Using the unnamed code with PBEsol, we search for the biaxial strain in the (0001) plane at which the mean nearest-neighbour distance of HfNb3O8 (R-3m) equals 2.0968 Å to within 0.0020 Å. The settings open to us are limited to -2, -1, 0, +1 and +2 %, so only these can be considered.

We begin at 0 %, which gives 2.1168 Å. The result exceeds the target, and we do not yet know which way to go. So we try +1 %, where the value is 2.1060 Å.

If we draw a straight line through the last two results, it meets the target near +1.9 %. We therefore run at +2 %, the closest available setting, and obtain 2.0958 Å. With this, the target of 2.0968 Å is met within the tolerance, and we stop.